The aim is to set the strain along [001] under uniaxial stress so that Ni2PtIrSi4 (Pm) reaches a uniaxial stress of 1.1 GPa, to within 0.1 GPa. Calculations with MACE-MPA-0 in MACE 0.3.16 are used for this. We can only run the calculations at -1, -0.5, +0.5 and +1 %.

A first calculation at +0.5 % gives 0.7 GPa. The current value is too low. It is known that more stretching needs more tensile stress. This points towards +1 %, which gives 1.4 GPa. The target of 1.1 GPa lies between the results for +0.5 % and +1 %. These are neighbouring settings. Neither result is within the tolerance. The closest is +1 %, at 1.4 GPa. A straight line between the two reaches the target at about +0.79 %.